### Determining the share of Hf replaced by Zr that yields a target density in HfS2 (R-3m)

For HfS2 (R-3m), the share of Hf replaced by Zr is to be found at which the density equals 3.68 g/cm³ within 0.10 g/cm³. To this end, a series of calculations is performed in VASP with HSE06+D3. Runs were possible at 0, 25, 50, 75 and 100 % only, and the discussion below is confined to these settings.

Beginning at 25 %, the first run returns 5.24 g/cm³. Because the value is too high and one run does not show which way to move, a second setting, 50 %, is tried. The result there is 4.69 g/cm³. Drawing a straight line through the two most recent results, the target would be met at approximately 96 %. The calculation is therefore made at 100 %, the nearest available setting, and gives 3.62 g/cm³. With 3.62 g/cm³ at 100 %, the target of 3.68 g/cm³ is met, and the search ends after three runs.